**A hunt through crystals of space group I-4 for a given band gap**

We look among 16 crystals of space group I-4 for a band gap of 2.697 eV, within 0.200 eV. The band gap is computed for a single candidate at a time, using PBE in GPAW 26.7.0. For each candidate, the volume per atom comes from earlier calculations. They are listed here.

\begin{tabular}{lr}
\hline
candidate & volume per atom (Å³) \\
\hline
AlGaAg2Te4 & 31.408 \\
TiSi4GeN8 & 10.633 \\
LuYV2O8 & 11.861 \\
Ba2WTeO8 & 17.562 \\
ZnCdSn2Sb4 & 34.093 \\
GaTlCu2S4 & 21.186 \\
Al2HgS4 & 23.465 \\
BaSrZrHfO6 & 14.557 \\
Cu2HgSiS4 & 19.998 \\
SrZrSnPbO6 & 13.993 \\
Zr2SiPbO8 & 11.324 \\
Li2AlGaTe4 & 30.738 \\
In2CdSe4 & 30.148 \\
SiGeO4 & 15.896 \\
LaYNb2O8 & 13.468 \\
ScHf2TaO8 & 11.211 \\
\hline
\end{tabular}

For crystals of space group I-4, earlier results point one way. When the volume per atom is larger, the band gap is mostly smaller. That helps decide which candidate to try.

1. The search begins with GaTlCu2S4. The calculation gives 0.000 eV.
2. The result is below the target. We turn to a crystal with a smaller volume per atom: TiSi4GeN8, at 10.633 Å³. Its result is 2.585 eV.

So the search has found its crystal. It took two runs.